**PbSb2O6 (R-3m): setting the mean nearest-neighbour distance through the choice of pressure**

I searched for the pressure that gives PbSb2O6 (R-3m) a mean nearest-neighbour distance of 2.0278 Å, accepting a deviation of 0.0006 Å. All runs used r2SCAN with VASP 6.6.1. No settings other than 0, 1.5, 3 and 4.5 GPa can be used for the runs.

At 1.5 GPa, the calculation gives 2.0319 Å.

At this point the result is too high. It is known that pressure usually brings the atoms closer together, so the search moves to 3 GPa. This gives 2.0281 Å.

This lies within the tolerance, so the search ends here.